### Selecting from crystals of two elements by Drude plasma energy

r2SCAN calculations in VASP, one candidate at a time, are used to find which of 10 crystals of two elements reaches a Drude plasma energy of 7.04 eV within 0.10 eV. Geometries come from an earlier relaxation with PBEsol. Previously calculated Fermi velocities of the candidates are given below.

| candidate | structure | mean Fermi velocity (×10⁵ m/s) |
|---|---|---|
| ZnAu | CsCl type | 15.90 |
| ZrS | P4/nmm | 5.88 |
| AlRh | CsCl type | 6.13 |
| TiAl2 | I4/mmm | 5.02 |
| TaW | CsCl type | 7.07 |
| TaAl2 | I4/mmm | 5.30 |
| YS | rock salt | 9.36 |
| Ca2N | R-3m | 5.13 |
| YZn | CsCl type | 3.79 |
| TiS | P4/nmm | 3.88 |

Earlier results show that crystals of two elements with a higher Fermi velocity mostly have a higher Drude plasma energy. The selection follows this trend.

The first candidate, TiS, gives 5.41 eV. To raise the result, the next candidate has a higher Fermi velocity: AlRh at 6.13 ×10⁵ m/s, yielding 4.96 eV. The result of AlRh moved away from the target, against the rule of thumb, so the Fermi velocity is not all that counts. The search continues. To raise the result, the next candidate has a higher Fermi velocity: YS at 9.36 ×10⁵ m/s, yielding 7.09 eV. With this result, the crystal matching 7.04 eV is found.